## Search over pressure for a wanted mean nearest-neighbour distance of Cd4CuAs3 (P-6m2)

The mean nearest-neighbour distance of Cd4CuAs3 (P-6m2) is to reach 2.7204 Å within 0.0020 Å. The pressure needed is found by calculations with PBEsol in VASP. The available settings are limited to 0, 1.5, 3 and 6 GPa.

Run 1 at 0 GPa: 2.7323 Å.

The value so far is too high. Since pressure usually brings the atoms closer together, the next setting is 1.5 GPa, which gives 2.7212 Å. The search is complete after two runs, as this result lies within tolerance.